### Searching crystals of three elements for a wanted minimum direct gap

This entry searches 8 crystals of three elements for one with a minimum direct gap of 1.53 eV, allowing 0.05 eV. I calculate candidates in turn with revPBE+D3(BJ), using GPAW. The crystal structures had been relaxed with r2SCAN before these calculations.

For all candidates the mean atomic mass is known in advance:

| candidate | mean atomic mass (u) |
|---|---|
| Si7SnC8 (P3m1) | 26 |
| GaAl3As4 (Cm) | 56 |
| AgInTe2 (I-42d) | 119 |
| GaAgTe2 (I-42d) | 108 |
| Zn2CdS3 (P3m1) | 57 |
| Cd3HgS4 (P3m1) | 83 |
| AlAgTe2 (I-42d) | 98 |
| LiCuS (P6_3/mmc) | 34 |

For crystals of three elements, earlier results suggest that a higher mean atomic mass mostly goes with a smaller minimum direct gap, and the choice of candidates follows this.

AgInTe2 is calculated first and gives 0.22 eV.

The value falls short, so I move to Zn2CdS3, where the mean atomic mass is lower (57 u). It gives 1.55 eV.

With this, the crystal that meets the target of 1.53 eV is found, and the search ends.